Candidate search for a specified mean nearest-neighbour distance among crystals of space group P3m1

Calculations with WC in SIESTA were run on one candidate at a time to find which of 9 crystals of space group P3m1 had a mean nearest-neighbour distance of 2.1772 Å, within 0.0300 Å.

For each candidate, the mean atomic mass was known beforehand:

```
candidate	mean atomic mass (u)
ZnSiN2	30.4
GaAlSb2	85.1
HfTiTaN3	74.9
ZrSiC2	35.8
B2SbAs	54.6
MgZnCdTe3	97.5
GeSnC	67.8
In2NiCu2Au	102.1
LuCuS2	75.7
```

The choice was guided by earlier results for crystals of space group P3m1: in most of them, a higher mean atomic mass came with a larger mean nearest-neighbour distance. For the first candidate, B2SbAs, the calculated mean nearest-neighbour distance was 2.1400 Å. To bring the value up toward the target, GeSnC was taken next for its higher mean atomic mass of 67.8 u. The result was 2.1838 Å. This crystal was accepted as the one sought, which ended the search.